Which of 13 crystals that contain silicon has an effective hole mass of 0.271 mₑ, within 0.060 mₑ? The effective hole mass is calculated for one candidate at a time with PBEsol+U in VASP 6.6.1. Below is the band gap for every candidate. These values were calculated earlier.

```
candidate              band gap (eV)
Si3GeO8 (P2/m)                 3.674
MgZnSiGeP4 (I-4)               1.232
MgZnSi2Sb2As2 (C2)             0.388
Mg2SiGeP4 (I-4)                1.288
HfSi2GeO8 (Immm)               2.329
Zn2SiGeP4 (I-4)                1.045
ZnSiAs2 (I-42d)                1.051
HfSi2SnO8 (Immm)               2.503
ZnSiO3 (Imm2)                  3.278
HfTiSi2O8 (Immm)               1.575
ZnSiSbAs (I2_12_12_1)          0.358
ZrHfSi2O8 (Immm)               1.571
ZnSiN2 (P3m1)                  1.131
```

The choice is guided by earlier results for crystals that contain silicon. In these, a larger band gap mostly comes with a larger effective hole mass.

First candidate: ZnSiSbAs, with an effective hole mass of 0.104 mₑ. The result is below the target. The next candidate should have a larger band gap. MgZnSi2Sb2As2, at 0.388 eV, gives 0.152 mₑ. This is too low. A crystal with a larger band gap is next: Zn2SiGeP4, with 1.045 eV. It gives 0.290 mₑ. The search ends with this crystal, after three runs. Its result is within the tolerance.